# The Fermi velocity of crystals of space group P3m1 and the search for a match

The search covers 9 crystals of space group P3m1. The goal is a Fermi velocity of 1.382 ×10⁵ m/s, within 0.200 ×10⁵ m/s. One by one, candidates get an r2SCAN+rVV10 calculation in VASP. Before these calculations, the structures had been relaxed with PBE+D3(BJ).

One property is known from the start: the mean atomic mass. The table lists it for every candidate.

| candidate | mean atomic mass (u) |
|---|---|
| InAuO2 | 85.95 |
| TaPF | 76.97 |
| NbPBr | 67.93 |
| TaNF | 71.32 |
| AlAuO2 | 63.99 |
| TaAsF | 91.62 |
| VAsBr | 68.59 |
| NbAsBr | 82.58 |
| TaSbF | 107.24 |

A rule of thumb guides the next pick. In earlier results for crystals of space group P3m1, those with a higher mean atomic mass mostly have a higher Fermi velocity.

The first candidate is NbPBr. Its Fermi velocity comes out at 3.091 ×10⁵ m/s.

Too high. AlAuO2 has a lower mean atomic mass, namely 63.99 u, so it comes next. It gives 1.382 ×10⁵ m/s.

This crystal is the one that was sought, and the search stops.